We want a volume per atom of 13.704 Å³ for Zn2CdO3 (Imm2), within 0.010 Å³. The setting to change is the biaxial strain in the (100) plane. All runs are PBE+D4 calculations in CP2K. We can only run the calculation at -0.75, 0, +0.75 and +1.5 %. No other settings are available.

The first setting is 0 %. It gives 13.506 Å³.

The last run gives a value that is too low. The next setting follows from the fact that stretching a crystal usually gives it more volume. It is +1.5 %, and it gives 13.701 Å³. The value matches 13.704 Å³ within the tolerance, and no further run is needed.